Task: among 10 crystals of space group R3c, find one with a maximum zone-centre phonon frequency without LO shift of 665 cm⁻¹, within 10 cm⁻¹. The maximum zone-centre phonon frequency without LO shift is calculated one candidate at a time with PET-OMAD-S in UPET. Earlier calculations give the volume per atom of each candidate:

```
candidate  volume per atom (Å³)
Na3SbS3                  22.475
LiSbS3                   19.881
Li3SbS3                  19.119
GaInS3                   19.910
AlInO3                   10.217
LiTaO3                   10.492
In3SbS3                  24.541
K3SbS3                   28.856
ScGaO3                   10.590
ScInO3                   12.165
```

In earlier results on crystals of space group R3c, volumes per atom and maximum zone-centre phonon frequencies without LO shift mostly move in opposite directions: a larger volume per atom, a lower maximum zone-centre phonon frequency without LO shift. That guides the choice.

First up: GaInS3. Result: 359 cm⁻¹. To bring the value up, the next candidate has a smaller volume per atom: AlInO3 (10.217 Å³). It returns 671 cm⁻¹. Done in two runs: this crystal is the one that was looked for.